**The elastic constant C13 of crystals that contain aluminium: a search for a target value**

The task is to find, among 10 crystals that contain aluminium, a crystal with an elastic constant C13 of 102.9 GPa, give or take 3.0 GPa. Calculations with PBEsol, carried out in VASP, are made for one candidate after another. Earlier calculations give the formation energy of each candidate, and these values are listed in the table below.

| candidate | formation energy (eV/atom) |
|---|---|
| ScAlN2 (P-4m2) | -1.51 |
| MgZrAl2O6 (P4/mmm) | -2.80 |
| Al5As3P2 (I-4m2) | -0.48 |
| AlIn4As2P3 (R3m) | -0.24 |
| Al2GaP3 (I-4m2) | -0.51 |
| Al2CdTe4 (I-4) | -0.40 |
| Al3Ga2As3P2 (R3m) | -0.42 |
| Al2Ga2InP5 (I-4m2) | -0.42 |
| Al3Ni2Ru (P-3m1) | -0.66 |
| Al3Cu2 (P-3m1) | -0.17 |

Since earlier results for crystals that contain aluminium show that a higher formation energy mostly goes with a lower elastic constant C13, the formation energy of each candidate serves as a guide in choosing which one to try.

We start with Al2Ga2InP5, for which the calculation gives 61.2 GPa.

That result is too low, so a crystal with a lower formation energy comes next: ScAlN2, whose formation energy is -1.51 eV/atom. It gives 144.1 GPa.

The linear estimate based on the two most recent results is a formation energy of about -0.97 eV/atom. Al3Ni2Ru comes closest among the remaining crystals, at -0.66 eV/atom, and gives 104.7 GPa.

Because this result meets the target of 102.9 GPa within the tolerance, this crystal is the one the search was after.